Task: find the pressure at which LiF (rock salt) has a density of 2.853 g/cm³ (tolerance 0.010 g/cm³). Method: PBEsol, in ABINIT. Runs can be made only at 0, 1.5, 3, 4.5 and 6 GPa.

First run, at 0 GPa: 2.664 g/cm³. The value is too low. Given that pressure raises the density, the appropriate next setting is 3 GPa. The run with 3 GPa gives 2.766 g/cm³. By a straight line through the last two points, the target lies at about 5.6 GPa. Next run at 6 GPa, the nearest possible setting, gives 2.860 g/cm³. That meets the target of 2.853 g/cm³ within the tolerance, so no further run is needed.